**Finding the right biaxial strain in its plane for a chosen minimum direct gap in ScSbSe3 (single layer)**

At which biaxial strain in its plane does the minimum direct gap of ScSbSe3 (single layer) reach 1.66 eV, to within 0.01 eV? Calculations with LAK in VASP 6.6.1 can answer that. The calculations can only be run at a fixed set of settings: -0.8, 0, +0.8 and +1.6 %.

The search opens at 0 %, with a result of 1.69 eV. This lies above the target. A second run at +1.6 % is needed to find the direction, and it gives 1.63 eV. A straight line through the last two runs reaches the target at about +0.80 %. The nearest available setting is +0.8 %, which gives 1.66 eV. That is within the tolerance, so the search ends after three runs.